The share of O replaced by F needed for a given lattice parameter a of MgO (rock salt)

To find the share of O replaced by F at which MgO (rock salt) has a lattice parameter a of 4.2613 Å within 0.0080 Å, runs at several settings are calculated with PBEsol in VASP. Calculations are available only at 0, 6.25, 12.5 and 25 %.

The search begins at 12.5 %, which gives 4.2982 Å. The result lies above the target. Since one run cannot show the direction, a second one is made at 0 %. It yields 4.2098 Å.

By a linear estimate from the last two runs, the target lies at about 7.3 %. The closest setting that can be used is 6.25 %, and it gives 4.2577 Å. The result is within the tolerance, and with that the search is complete after three runs.

The following table gives every run mentioned above, listed in the order they were made.

```
share replaced (%)	a (Å)
12.5	4.2982
0	4.2098
6.25	4.2577
```